Surface energy of VFeB2 (Amm2) as a function of thickness of a film with (010) faces

The thickness of a film with (010) faces required for VFeB2 (Amm2) to have a surface energy of 3.607 J/m², within a tolerance of 0.001 J/m², is found through a series of PBE calculations in the unnamed code. Runs can be carried out at 4.5, 6, 7.5 and 9 Å, and at no other setting.

The first run, at 9 Å, gives 3.605 J/m².

The value from the first run, made at the end of the available range, is too low. The search accordingly moves to the settings that remain on one side, beginning with 7.5 Å, which gives 3.607 J/m². With the result inside the tolerance, the search is complete after two runs.